**Screening crystals that contain manganese for a chosen value of Fermi velocity**

The task is to find which of 12 crystals that contain manganese has a Fermi velocity of 3.1 ×10⁵ m/s, within 0.2 ×10⁵ m/s. The Fermi velocity is calculated for one candidate at a time, with PW91 in FLEUR. All structures had been relaxed with PBEsol before the properties were calculated with a different method. The mean atomic mass is already known for every candidate and is listed below:

```
candidate,mean atomic mass (u)
ScZrVMn (Pmmm),60.52
MnAgPtGe (F-43m),107.63
MnPtSn (half-Heusler),122.91
MnRu2Ge (Heusler),82.43
Mn2TeSe (P-4m2),79.11
MnFeCo (Fmm2),56.57
MgMnBi (half-Heusler),96.07
MnGaCo2 (Heusler),60.63
MnAlAgPt (F-43m),96.22
MnGaAgPt (F-43m),106.90
Mn3Ge (Cu3Au type),59.36
MnCo3 (P4/mmm),57.93
```

Earlier results for crystals that contain manganese show that those with a higher mean atomic mass mostly have a higher Fermi velocity, and we use this to guide the choice of the next candidate. We start with MnAgPtGe and obtain a Fermi velocity of 5.7 ×10⁵ m/s. The value is too high. A lower mean atomic mass should help, so we take Mn2TeSe, whose mean atomic mass is 79.11 u, and obtain 2.2 ×10⁵ m/s. On a straight line through the last two points, the target corresponds to a mean atomic mass of about 86.44 u. We therefore take MnRu2Ge, whose mean atomic mass of 82.43 u is the closest left, and obtain 3.0 ×10⁵ m/s. This is the crystal we were looking for, so the search ends here after three runs.